Looking among crystals of space group P2_1/m for one with the wanted minimum direct gap

Using PBE in VASP 6.6.1, the minimum direct gap of 8 crystals of space group P2_1/m is calculated one at a time until one comes to 1.952 eV, within 0.030 eV. The structures used here come from an earlier relaxation with PBEsol, not with the method used for these values.

Here are the candidates with their mean atomic masses, which are known in advance:

| candidate | mean atomic mass (u) |
|---|---|
| SiGeSnN4 | 39.4 |
| InBiS3 | 84.0 |
| Ag2CO3 | 46.0 |
| CdPbO2 | 87.9 |
| ZrSi2N4 | 29.1 |
| GaBiS3 | 75.0 |
| AlBiS3 | 66.4 |
| SbPO4 | 36.1 |

For crystals of space group P2_1/m, earlier results suggest that the mean atomic mass and the minimum direct gap mostly move in opposite directions: a higher mean atomic mass tends to mean a smaller minimum direct gap. I chose the candidates with this in mind.

The first calculation, for CdPbO2, gave 0.965 eV. Since the result is below the target, I moved to a lower mean atomic mass and took AlBiS3 (66.4 u), which gave 1.483 eV. A linear estimate from the last two results points to a mean atomic mass of about 46.9 u. I took Ag2CO3, the nearest of those left with 46.0 u, and got 1.245 eV. Against the rule of thumb, Ag2CO3 took the result further from the target. So the mean atomic mass is only part of the picture, and the search continues. Since the result is below the target, I moved to a lower mean atomic mass and took ZrSi2N4 (29.1 u), which gave 1.946 eV. Since that is close enough to 1.952 eV, this crystal is the one the search was meant to find, and the search ends after four runs.